For GaAlN2 (P3m1), we searched for the strain along [1-100] under uniaxial stress at which the minimum direct gap equals 2.45 eV to within 0.01 eV, using PBE as implemented in SIESTA. Only the settings 0, +1.2, +2.4 and +3.6 % are accessible in these calculations.

Starting at +1.2 %, we obtain 2.62 eV. The value is above the target. Since one run alone cannot tell us which way to go, we tried 0 % next and obtained 2.70 eV. The linear estimate based on the last two runs is about +3.7 %. At +3.6 %, the nearest setting available, the result is 2.45 eV. This is within the tolerance, so the search is complete.